Which of 9 crystals of four elements has a minimum direct gap of 1.98 eV within 0.07 eV? To answer this, the minimum direct gap was calculated candidate by candidate using HLE17 in VASP. Prior to these calculations, the crystal structures were relaxed with PBEsol. Each candidate is listed below with its mean atomic mass, which was available before the search.

| candidate | structure | mean atomic mass (u) |
|---|---|---|
| ZnAlSbSe | R3m | 73.3 |
| MgBeCd2Te4 | P3m1 | 96.1 |
| MgZn3Se2S2 | Cmm2 | 55.3 |
| Zn3SnSe2S2 | Cmm2 | 67.1 |
| Sn3TeSeS | P3m1 | 99.1 |
| Ge3TeSeS | Cm | 76.1 |
| Pb3TeSeS | P3m1 | 143.4 |
| MgBeHg2Te4 | P3m1 | 118.1 |
| Zn3PbSe2S2 | Cmm2 | 78.2 |

For crystals of four elements, earlier results indicate that the minimum direct gap tends to be smaller when the mean atomic mass is higher. This was used to select the next candidate.

For Zn3PbSe2S2, the first candidate, the calculated minimum direct gap is 2.48 eV. The result is too high. The next candidate, MgBeCd2Te4, has a higher mean atomic mass (96.1 u) and gives 1.99 eV. This crystal is the one sought, and the search ends after two runs.